Which of 16 crystals of space group I4/mmm has a formation energy of −1.4704 eV/atom, within 0.0800 eV/atom? Calculations in VASP with PBEsol answer this, one candidate after another.

For each candidate, earlier calculations provide the mean nearest-neighbour distance. The table collects these values.

```
candidate	mean nearest-neighbour distance (Å)
WMoO6	1.88
Ba2MnIn2O6	2.14
Nb4CN2	2.14
Al2NiPt5	2.69
Nb3V2N5	2.10
NbVGa2Pb4O12	2.07
Ba3Au2O6	2.26
Hf2TiCN2	2.19
Cs2RbI3	3.72
Pb5S4O	2.77
SrAg2Si2	2.63
Hf2Cu	2.80
Sr3Mn2O7	2.06
W3Mo2	2.72
Sn5Se4O	2.71
Ni2Cu2Rh	2.47
```

Within crystals of space group I4/mmm, crystals with a larger mean nearest-neighbour distance mostly show a higher formation energy. This comes from earlier results. It guides which candidate we try. The first crystal tried is Hf2Cu. The result is −0.1612 eV/atom. Since the result is too high, the next candidate has a smaller mean nearest-neighbour distance. It is Sr3Mn2O7, whose mean nearest-neighbour distance is 2.06 Å. The calculation gives −2.4861 eV/atom. The last two results define a straight line. That line reaches the target at a mean nearest-neighbour distance of about 2.38 Å. Of the candidates left, Ni2Cu2Rh is nearest (2.47 Å). It yields 0.0945 eV/atom. A linear estimate from the last two results points to a mean nearest-neighbour distance of about 2.22 Å. The closest remaining candidate is Hf2TiCN2, with 2.19 Å. Its result is −1.6743 eV/atom. A linear estimate suggests a mean nearest-neighbour distance of about 2.22 Å. No remaining candidate is closer to this than Ba3Au2O6, at 2.26 Å. The calculation gives −1.5013 eV/atom. This value is close enough to −1.4704 eV/atom. The search is complete after five runs.